### Locating a wanted mean nearest-neighbour distance among crystals that contain bismuth

Among 10 crystals that contain bismuth, one with a mean nearest-neighbour distance of 2.045 Å within 0.030 Å is the goal. We compute the mean nearest-neighbour distance candidate by candidate with PBE in VASP.

The known mean atomic mass of the candidates is collected in the following table.

```
candidate          mean atomic mass (u)
Pd5SnBi (R3m)                       123
LiNiRhBi (F-43m)                     94
NiBiO3 (R3c)                         63
AlBiO3 (R3)                          57
LiBiO2 (R-3m)                        62
Ca3VBiO7 (I4mm)                      41
Ba6Bi2PN (P-3m1)                    129
BiCl3 (ReO3 type)                    79
TaBiAs2O10 (Pm)                      50
PdBiSb (P-1)                        146
```

The search draws on a trend among crystals that contain bismuth: in earlier results, those with a higher mean atomic mass mostly show a larger mean nearest-neighbour distance.

For the first candidate, LiNiRhBi, the calculation gives 2.723 Å. To bring the result down, the next candidate is TaBiAs2O10, whose mean atomic mass of 50 u is lower. It gives 1.817 Å. The last two results, joined by a straight line, reach the target at a mean atomic mass of about 61 u. Next comes LiBiO2, the closest left at 62 u, which gives 2.389 Å. The linear estimate from the two latest results points to a mean atomic mass near 55 u. The closest remaining candidate is AlBiO3, at 57 u, which yields 2.040 Å. This crystal is the one the search looks for, so the search ends.